Calculations with vdW-DF-cx in SIESTA are used to find which of 10 crystals that contain aluminium has an effective electron mass of 0.55 mₑ to within 0.01 mₑ, treating one candidate at a time. For each candidate, the band gap has already been calculated. The values are as follows.

| candidate | band gap (eV) |
|---|---|
| AlF3 (ReO3 type) | 7.5 |
| Al3B5N8 (Pmm2) | 3.0 |
| Al2AsP (R3m) | 1.3 |
| Al3CuP2Se2 (P-4m2) | 0.9 |
| Lu2AlGaO6 (Cm) | 3.1 |
| KNaAl2Te4 (I422) | 1.5 |
| Sc2Al3InN6 (Cm) | 1.6 |
| YAlO3 (R32) | 4.0 |
| ScAlN2 (R-3m) | 0.8 |
| Li3Al2GaO6 (C2/m) | 4.9 |

The choice of the next candidate is guided by earlier results for crystals that contain aluminium, in which a larger band gap is mostly accompanied by a larger effective electron mass.

The first candidate is Al3B5N8, with a calculated effective electron mass of 0.89 mₑ. This is above the target, so a crystal with a smaller band gap is taken next. The choice is ScAlN2, whose band gap is 0.8 eV, and it gives 0.36 mₑ. A linear estimate through the last two points indicates a band gap of about 1.6 eV for the target. The remaining candidate nearest to this is Sc2Al3InN6, at 1.6 eV, which gives 0.55 mₑ. This crystal is therefore the one sought, and the search ends here.